The question is which of 14 crystals that contain gallium has a minimum direct gap of 1.122 eV, within 0.100 eV. The minimum direct gap is calculated with PBE in Quantum ESPRESSO, one candidate at a time. The mean atomic mass of each candidate is already known and listed below.

| candidate | mean atomic mass (u) |
|---|---|
| Al2GaIn2N5 (Cm) | 42.34 |
| Ga2BAsN4 (Pm) | 35.15 |
| AlGa4InN6 (P3m1) | 42.06 |
| AlGa2TlP4 (Pm) | 61.84 |
| BaLaGaO4 (I4mm) | 58.57 |
| Al5GaN6 (P3m1) | 24.06 |
| Y3Sc3GaN7 (R3m) | 40.67 |
| YSc2Al2GaN6 (C2) | 32.21 |
| Ba2TaGaO6 (P4/mmm) | 62.13 |
| AlGa3InN5 (Cm) | 42.10 |
| AlGa3Sb2P2 (Pmm2) | 67.70 |
| Ga2O3 (P-3m1) | 37.49 |
| GaCuPCl (I2_12_12_1) | 49.92 |
| GaAl3N4 (P6_3mc) | 25.84 |

Among crystals that contain gallium, a higher mean atomic mass mostly goes with a smaller minimum direct gap, according to earlier results. The search uses this trend to pick the next candidate.

For AlGa4InN6, the first candidate, the result is 0.800 eV. Since the result falls short of the target, the next choice is Ga2O3, whose mean atomic mass of 37.49 u is lower. It yields 2.587 eV. From a linear estimate, the target should correspond to a mean atomic mass of about 41.24 u. Next is Y3Sc3GaN7, whose mean atomic mass of 40.67 u is nearest to that, giving 1.022 eV. This is the crystal that matches 1.122 eV, found after three runs.